At what share of Pt replaced by Pd does the volume per atom of Ni3Pt3SiGe2 (Pm) reach 13.887 Å³, to within 0.007 Å³? In this example we answer that question with PBE calculations in CP2K. Runs are possible at 0, 33.3, 66.7 and 100 %, and at no other settings in between or beyond these.

A first run at 0 % returns 13.924 Å³.

Our first run sat at one end of the range of settings, and the value it gave was too high. The only way forward is towards the other end, so we try 33.3 % next and obtain 13.886 Å³.

The result is close enough to the target value of 13.887 Å³, so no further runs are needed.